Matching a required mean nearest-neighbour distance of Mo2SeS3 (single layer) through the biaxial strain in its plane

The question was at which biaxial strain in its plane Mo2SeS3 (single layer) would have a mean nearest-neighbour distance of 2.4033 Å, to within 0.0010 Å. Calculations with Stillinger-Weber in LAMMPS 22 Jul 2025 were used to answer it. Calculations could be done only for the settings 0, +0.5, +1 and +2 %, and no values between or beyond these were available.

The first setting tried was +2 %, and the result was 2.4267 Å. At this point the value was too high. From physics, stretching a crystal usually moves its atoms apart. Following this, +1 % was run next and gave 2.4151 Å. The last two runs, joined by a straight line, pointed to about -0.02 %. Since the nearest available setting was 0 %, the run was made there. It gave 2.4035 Å. This result was close enough to the target of 2.4033 Å, and the search was stopped after three runs.